The pressure required for a given band gap of SrTe (rock salt)

The aim is to establish the pressure for which the band gap of SrTe (rock salt) lies within 0.01 eV of 1.77 eV. To this end, runs at several settings were made with PBE in GPAW. Calculations can be performed only at the following settings: 0, 0.5, 1 and 2 GPa.

A first calculation at 0 GPa yields 1.80 eV. The search began at a setting at the edge of the range, where the value proved too high. This leaves settings on a single side, of which 1 GPa comes next. Its result is 1.73 eV.

A linear estimate from the last two results places the target near 0.43 GPa. The run is therefore made at 0.5 GPa, the closest setting available, and yields 1.77 eV. The deviation from the target is within the tolerance, and the search ends here.